## The biaxial strain in the (001) plane at which HfSiSnO6 (P2) reaches a target strain normal to the plane

This section describes how I searched for the biaxial strain in the (001) plane at which the strain normal to the plane of HfSiSnO6 (P2) equals 2.4 % within 0.2 %, with calculations at the PBE level in VASP. Only -2, -1, +1 and +2 % can be used as settings.

Starting at +2 %, I obtain -2.4 %. At this point the result was too low. It is known that a crystal that is stretched in a plane usually gets thinner across it, so the next run used +1 % and gave -1.2 %. A linear estimate from the last two points gives about -2.0 %, so I chose the nearest available setting, -2 %. This yields 2.3 %. That is close enough to the target of 2.4 %, and no further runs were needed.